The question is which of 10 crystals of two elements has a volume per atom of 9.78 Å³, to within 0.70 Å³. Candidates are calculated one after the other with PBE+D3(BJ) in ABINIT. The table below lists the candidates together with their mean atomic mass, which is already known.

```
candidate          mean atomic mass (u)
SnSe2 (CdI2 type)                 92.22
TiB2 (P6/mmm)                     23.16
HfB2 (P6/mmm)                     66.70
SiP (CsCl type)                   29.53
AgAu (P4/mmm)                    152.42
CrB2 (P6/mmm)                     24.54
CdSe (wurtzite)                   95.69
ZrB2 (P6/mmm)                     37.61
TiAu (WC type)                   122.42
BiO (R3m)                        112.49
```

The choice among candidates rests on a trend seen earlier for crystals of two elements. There, a larger volume per atom mostly accompanies a higher mean atomic mass.

For the first candidate, AgAu, the volume per atom is 17.07 Å³.

Since the result is too high, a candidate with a lower mean atomic mass is chosen. BiO has a mean atomic mass of 112.49 u and gives 21.19 Å³.

The rule of thumb fails for BiO, whose result lies further from the target. Other factors besides the mean atomic mass must play a role. The search proceeds. Since the result is too high, a candidate with a lower mean atomic mass is chosen. ZrB2 has a mean atomic mass of 37.61 u and gives 10.02 Å³.

This crystal is therefore the one sought, and the search ends.